Using LAMMPS with MEAM, we searched for the biaxial strain in the (0001) plane that brought the volume per atom of MnFe2Ni9 (P-3m1) to 11.904 Å³, within a tolerance of 0.030 Å³. Only the settings 0, +1.5, +3 and +4.5 % were available for the calculations.

At 0 %, the initial run resulted in 11.261 Å³.

The result was too low, so the next setting was taken on the side indicated by the relation that stretching a crystal usually gives it more volume. +1.5 % was then calculated, giving 11.477 Å³.

A linear estimate based on the last two runs gave about +4.5 %, and the next calculation was made at the nearest setting, +4.5 %. It gave 11.898 Å³.

The result was accordingly accepted as matching the target of 11.904 Å³, and the search was stopped.